Among 9 films that contain oxygen, the aim was to find one with an ionisation energy of 6.945 eV within 0.090 eV. The ionisation energy was calculated for one candidate at a time with vdW-DF2 in SIESTA. The geometries used here were taken from earlier relaxations with PBEsol.

Earlier calculations had given the band gap of every candidate. These values are collected in the following table.

```
candidate         crystal structure                     film  band gap (eV)
ZnCd2HgO4(11-20)               P3m1                    8.7 Å            0.6
MgGeO3(001)                    C2/c                   10.2 Å            2.4
Mg2SiGeO6(100)                    –  10 Å, Ge at the surface            2.6
Ba3In2O6(101)                I4/mmm                   12.4 Å            1.0
LuVO4(001)                   I4_1/a                   11.0 Å            2.5
CaCdS2O8(010)                  Amm2                    3.5 Å            3.1
Mg2SiSnO6(100)                    –  10 Å, Sn at the surface            2.3
KIO3(010)                    P2_1/m                    9.6 Å            3.3
Pb2O3(010)                     Cmcm                   11.1 Å            1.2
```

For films that contain oxygen, previous results indicated that a larger band gap was mostly accompanied by a higher ionisation energy. This trend was used to choose the next candidate. A first calculation for CaCdS2O8(010) yielded an ionisation energy of 7.485 eV. The value was above the target. A crystal with a smaller band gap, Mg2SiGeO6(100) at 2.6 eV, was calculated next and yielded 6.974 eV. This value agreed with the target of 6.945 eV within the tolerance, and the crystal was taken as the one sought.